Among 8 crystals of space group P4mm, the search looks for one with a degree of spin polarisation near the Fermi level of 28.6 % (within 2.0 %). Each candidate is calculated separately with optB88-vdW in VASP. Before these calculations, all structures were relaxed with a different method, PBEsol. The table below lists the mean atomic mass of each candidate, which was known before the search began.

| candidate | mean atomic mass (u) |
|---|---|
| MnFe2Co5Pt2 | 85.15 |
| Mn3Co3Ni2N2 | 48.70 |
| Ni3Pd2Pt3 | 121.77 |
| MnFe2Ni5Pt2 | 85.03 |
| MnFe2Pd5Pt2 | 108.89 |
| Mn2Ni3Pt3 | 108.90 |
| Fe2Ni3Pt3 | 109.13 |
| Co2Ni3Pt3 | 109.90 |

Within crystals of space group P4mm, previous results show a link between the two properties: a higher mean atomic mass mostly means a higher degree of spin polarisation near the Fermi level. The next candidate is chosen with this in mind. The search begins with Fe2Ni3Pt3, which gives 55.8 %. Too high, so the next choice is MnFe2Ni5Pt2, whose mean atomic mass is lower (85.03 u). The result is 34.1 %. That is above the target. The next candidate therefore has a lower mean atomic mass: Mn3Co3Ni2N2, at 48.70 u, which gives 29.5 %. The search stops here, since this crystal is the one that was looked for.